Which biaxial strain in the (10-10) plane brings the volume per atom of BN (wurtzite) to 5.95 Å³, give or take 0.01 Å³? The answer comes from r2SCAN+D3(BJ)-ATM calculations in the unnamed code. No values are stored for settings other than -0.8, 0, +0.8 and +1.6 %.

Starting at 0 % gives a value of 5.87 Å³. It is known that stretching a crystal usually gives it more volume. With the current value too low, the next setting is +1.6 %, and it gives 6.04 Å³. By a linear estimate from the last two runs, the target lies at about +0.75 %. Running at +0.8 %, the nearest available setting, gives 5.95 Å³. Since this lies within the tolerance of the target, no further runs are needed.

For reference, the runs described above appear in the following table in the sequence in which they were performed.

| strain (%) | volume per atom (Å³) |
|---|---|
| 0 | 5.87 |
| 1.6 | 6.04 |
| 0.8 | 5.95 |